**Maximum zone-centre phonon frequency without LO shift of AlB2AsP2 (P3m1) as a function of strain along [0001] under uniaxial stress**

The runs below seek the strain along [0001] under uniaxial stress at which AlB2AsP2 (P3m1) has a maximum zone-centre phonon frequency without LO shift of 731 cm⁻¹, within 2 cm⁻¹. All of them were carried out with PET-MAD-S 1.6 in UPET. Runs can be carried out at -1.2, 0, +1.2 and +2.4 % and at no other settings.

The search begins at 0 %, where the result is 748 cm⁻¹. The result is too high, but one run cannot show which way the setting should change, so the next calculation is done at +1.2 %. It gives 732 cm⁻¹. As this lies within the tolerance of the target, the search ended at this point.